Calculations with PBE+U, run in SIESTA, are used here to find the biaxial strain in its plane that brings the mean nearest-neighbour distance of CrBrO (single layer) to 2.219 Å within 0.004 Å. Here the choice is restricted: a run can be set up at -3, -1.5, 0, +1.5 and +3 %, but nowhere else.

Starting at 0 %, the calculation gives 2.178 Å.

It is well established that stretching a crystal usually moves its atoms apart. Given that the current value is too low, +3 % is the natural next choice, and it yields 2.219 Å. That is within the tolerance, so the search ends after two runs.